## Picking a crystal by its band gap from crystals that contain tin

Among 12 crystals that contain tin, we want one whose band gap comes to 1.8 eV, within 0.1 eV. The calculations use PBE in FLEUR, one candidate at a time. A different method, LDA, was used earlier to relax the crystal structures. We already have the mean atomic mass for all candidates, as listed here:

| candidate | mean atomic mass (u) |
|---|---|
| SnPbTeSe (P4/mmm) | 133.1 |
| SnPbSeS (P4/mmm) | 109.2 |
| SnO2 (I4_1/amd) | 50.2 |
| Hf3SnO8 (P-4m2) | 65.2 |
| CsSnF3 (cubic perovskite) | 61.7 |
| Li2MoSnO6 (R-3) | 32.5 |
| Zr2GeSnO8 (Immm) | 41.8 |
| ZrSnPb2O6 (P4mm) | 72.0 |
| SnSe (rock salt) | 98.8 |
| BaSn2PbO6 (P4/mmm) | 67.8 |
| Si3Sn (P3m1) | 50.7 |
| SnTe (rock salt) | 123.2 |

Here is a helpful pattern from earlier results: among crystals that contain tin, the band gap mostly falls as the mean atomic mass rises. So we let the mean atomic mass guide our choice. We begin with CsSnF3, and the result is 1.1 eV. The value is below the target. We move to a lower mean atomic mass and pick Zr2GeSnO8, with 41.8 u, which gives 2.0 eV. A linear estimate based on the last two results points to a mean atomic mass of about 46.2 u. We pick SnO2, whose mean atomic mass of 50.2 u is nearest among the remaining crystals, and get 1.8 eV. So this is the crystal we were looking for, and the search stops here after three runs.